We want the effective hole mass of SO2 (Aea2) at 2.08 mₑ, within 0.04 mₑ. Calculations with HSE12s in VASP 6.6.1 tell us which pressure achieves this. Before these calculations, we relax the crystal structures with HSE06+D3. Here the calculation accepts only a few settings, namely 0, 1.5, 3 and 6 GPa.

We begin at 3 GPa, which gives 1.55 mₑ. We fall short of the target, but one point does not tell us which way to move. A second run at 0 GPa gives 2.06 mₑ. That value lies close enough to the target, 2.08 mₑ, and we stop after two runs.